Calculations with TPSS in VASP 6.6.1 are used to find out which pressure brings the band gap of GeSnS2 (Pmn2_1) to 0.93 eV, to within 0.03 eV. Before these calculations, the crystal structures were relaxed with rVV10, which is another method. No settings other than 0, 2, 4 and 8 GPa can be used in the calculations.

The search starts at 2 GPa, where the result is 0.80 eV. The value is below the target. Since a single run does not show the direction, a second run at 8 GPa is needed, and it gives 0.40 eV. Following a straight line through the last two points, the target should be reached at about 0.0 GPa. At 0 GPa, the closest setting available, the result is 0.93 eV. Since this lies within the tolerance, no further runs are needed.